Candidates: 15 films with (11-20) faces. Target surface energy 2.49 J/m² ± 0.09 J/m². One calculation per candidate, PET-OMAD-S, UPET 0.3.1. Candidates with their mean nearest-neighbour distance, as calculated before:

| candidate | crystal structure | film | mean nearest-neighbour distance (Å) |
|---|---|---|---|
| ZrN(11-20) | NiAs type | 11.1 Å | 2.1900 |
| InAs(11-20) | wurtzite | 4.3 Å | 2.5948 |
| BaAgBi(11-20) | P6_3/mmc | 9.8 Å | 2.9953 |
| ScGaN2(11-20) | R-3m | 4.6 Å | 2.0500 |
| NiRuGe4(11-20) | R-3m | 8.1 Å | 2.4119 |
| RbLaCl4(11-20) | R-3m | 7.6 Å | 2.8677 |
| ScHfSi(11-20) | P6_3/mmc | 9.3 Å | 2.7893 |
| BaTl2(11-20) | P6_3/mmc | 10.5 Å | 3.2623 |
| AlIn2Sb2As(11-20) | P3m1 | 9.0 Å | 2.6465 |
| Ga2In3AsP4(11-20) | R3m | 8.2 Å | 2.4275 |
| AlIn2AsP2(11-20) | P3m1 | 8.3 Å | 2.4531 |
| In3SbPN(11-20) | P3m1 | 4.0 Å | 2.3342 |
| Al3Ir(11-20) | P6_3/mmc | 10.7 Å | 2.4871 |
| Y2ScInN4(11-20) | R-3m | 5.1 Å | 2.1816 |
| TiB2(11-20) | P6/mmm | 10.6 Å | 1.9253 |

Previous results for films with (11-20) faces: larger mean nearest-neighbour distance, mostly lower surface energy. Used to order the candidates.

1. InAs(11-20) first. Result 0.45 J/m².
2. Below target, so smaller mean nearest-neighbour distance next: TiB2(11-20), mean nearest-neighbour distance 1.9253 Å, gives 4.03 J/m².
3. Estimate by straight line: mean nearest-neighbour distance ≈ 2.2133 Å. Next ZrN(11-20) (2.1900 Å): 2.54 J/m².

Accepted as the crystal looked for. Total: three runs.